## Tuning the electronic permittivity of SrTiO3 (Amm2) through the biaxial strain in the (010) plane

The question is at which biaxial strain in the (010) plane the electronic permittivity of SrTiO3 (Amm2) reaches 5.715, within 0.020. It is answered by PBE calculations in VASP. Runs can be performed at the following settings only: -2, -1, 0, +1 and +2 %.

A first run at +1 % gives 5.843. This is too high, and with one run it is not yet known which way to go. A second run is made at -1 %, giving 5.989. The linear estimate from the last two runs is about +2.8 %. At +2 %, the closest setting available, 5.717 is obtained. The result lies close enough to the target, and no further runs are needed. In total, three runs were made.